### Biaxial strain in the (001) plane needed for a given band gap of SiGeO4 (P2_1)

For SiGeO4 (P2_1), the biaxial strain in the (001) plane is adjusted until the band gap comes to 4.253 eV, within 0.005 eV. The band gap is calculated with PW91 in SIESTA 5.4.2. Before these calculations, all structures had been relaxed with PBE. Runs are available only at -3, -1.5, 0, +1.5 and +3 %.

Run one is at 0 % and gives 4.203 eV. The value falls short of the target. With only one run the direction is unclear. At −3 %, the second run gives 4.251 eV. The target of 4.253 eV is reached within the tolerance. The search ends here after two runs.